The problem is to find which of 9 crystals of space group Fm-3m that contain palladium has an elastic constant C12 of 123 GPa, within 2 GPa. The elastic constant C12 is calculated with PET-OMat-S in UPET, for one candidate at a time.

Earlier work has established the formation energy of all candidates. The values are as follows.

| candidate | formation energy (eV/atom) |
|---|---|
| MnFePd6 | -0.183 |
| Pd7W | -0.019 |
| AlPd7 | -0.321 |
| Ni3Pd | 0.115 |
| Au7Pd | -0.054 |
| InPd6Sn | -0.487 |
| Pd7Sb | -0.240 |
| Fe3Pd | 0.087 |
| Cu7Pd | -0.047 |

For crystals of space group Fm-3m that contain palladium, earlier results indicate that the elastic constant C12 is mostly higher where the formation energy is higher. The choice of candidate is guided accordingly.

1. The first candidate is MnFePd6. Its elastic constant C12 comes out as 131 GPa.
2. This is too high, so a crystal with a lower formation energy is taken next: Pd7Sb, with a formation energy of -0.240 eV/atom. It gives 136 GPa.
3. The result for Pd7Sb has moved away from the target, contrary to the rule of thumb. Evidently the formation energy is not all that determines the outcome. The search continues. Since the value is too high, the next candidate should have a lower formation energy. We choose AlPd7 (-0.321 eV/atom), which gives 149 GPa.
4. The result for AlPd7 does not follow the expected tendency, moving away from the target. We conclude that the formation energy is not all that counts and carry on. Since the value is too high, the next candidate should have a lower formation energy. We choose InPd6Sn (-0.487 eV/atom), which gives 124 GPa.

The result matches the target of 123 GPa within the tolerance, so this is the crystal we were looking for.